## Finding a crystal with a given ionisation energy among films that contain mercury

Here is a search problem. Which of these 10 films that contain mercury has an ionisation energy of 5.919 eV to within 0.040 eV? We answer it with VASP at the rSCAN level, one candidate after another. Keep in mind that the geometries come from an earlier relaxation with PBEsol. From earlier calculations we already know the band gap of every candidate:

```
candidate	crystal structure	film	band gap (eV)
ZnCd2Hg2S5(100)	Imm2	6.1 Å	1.55
CdHgTeS(11-20)	–	8 Å, Te at the surface	1.75
CaHgF4(100)	Cmmm	10.9 Å	2.29
Cd2HgSeS2(11-20)	P3m1	8.4 Å	1.56
HgPb3Te3Se(010)	Amm2	18.2 Å	0.62
HgS(11-20)	wurtzite	8.3 Å	1.23
Hg3Te2Se(100)	I-4m2	6.8 Å	0.82
ZnHgSeS(11-20)	P3m1	10.1 Å	1.39
CdHgSeS(11-20)	–	8 Å, Se at the surface	1.65
CdHgS2(11-20)	–	8 Å, S at the surface	1.71
```

For films that contain mercury, earlier results show the band gap and the ionisation energy mostly rising together, so a larger band gap suggests a higher ionisation energy. That guides our choice.

Our first calculation is for CdHgSeS(11-20), and it gives an ionisation energy of 6.045 eV. That's above the target. Next is Cd2HgSeS2(11-20), whose band gap is smaller at 1.56 eV, and it gives 6.014 eV. Since the result exceeds the target, the next candidate has a smaller band gap. This is ZnCd2Hg2S5(100) (1.55 eV), which gives 5.920 eV. So this crystal is the one we were looking for.